For Zr3HfO8 (Amm2), the biaxial strain in the (001) plane required for a minimum direct gap of 4.277 eV within 0.010 eV is located by successive PBE runs in VASP. Calculations are available only at the following settings: -3, -2, -1 and 0 %.

An initial run at 0 % gives 4.204 eV.
With the first result, obtained at the end of the range, lying below the target, the remaining candidates all lie on one side. -2 % follows and yields 4.337 eV.
From a straight line through the last two runs, the target lies at about -1.1 %. The run at -1 %, the closest available setting, gives 4.271 eV.
This lies within the tolerance, and the search ends.